For Rb (bcc), we want a bulk modulus of 19.5 GPa (within 0.8 GPa) and ask which pressure gives it. Calculations with PBEsol in VASP were used to find out. Our choice was restricted to the settings we could actually run, which were 0, 2, 4 and 6 GPa.

We started at 0 GPa and got 3.0 GPa. The value from the first run, at the extreme setting, was too low. With only one direction left to go, we moved on to 4 GPa. This run gave 14.0 GPa. A linear estimate based on the last two runs gives about 6.0 GPa. We ran 6 GPa, as close to that as possible, and obtained 19.0 GPa. That lies within the tolerance of the target, so no more runs are needed.